Which of the 15 crystals that contain selenium has a density of 7.276 g/cm³, within 0.100 g/cm³, is found by calculating candidates in turn with PBEsol in VASP.

The table below gives the known mean atomic mass of each candidate.

| candidate | mean atomic mass (u) |
|---|---|
| NbVSe5 (P2/m) | 77 |
| Pd7Se2 (P2_1/c) | 100 |
| In2BiSbSe2S2 (Cm) | 98 |
| Cs3RbSe6 (Cm) | 96 |
| CoCu2GeSe4 (I-42m) | 72 |
| Sr6SeCN2 (P4/mmm) | 64 |
| WSe3 (P4/nmm) | 105 |
| PdPtSe2S2 (P-1) | 87 |
| Mg8Se5S3 (I4/mmm) | 43 |
| SrSe2 (I4/mcm) | 82 |
| SnPb2SeS2 (I4/mmm) | 113 |
| B2SeC (I-42d) | 28 |
| Zr2Zn2CuAg3Se8 (C2) | 83 |
| ZnCd5Se4S2 (R3) | 84 |
| Li2MoGeSe6 (R-3) | 66 |

Among crystals that contain selenium, a higher mean atomic mass has mostly gone with a higher density in earlier results. The search uses this as a guide.

We start with Cs3RbSe6. The result is 4.525 g/cm³.

To raise the result, SnPb2SeS2 is taken next, with a higher mean atomic mass of 113 u. It gives 7.248 g/cm³.

The result is within the tolerance, so this is the crystal that was looked for.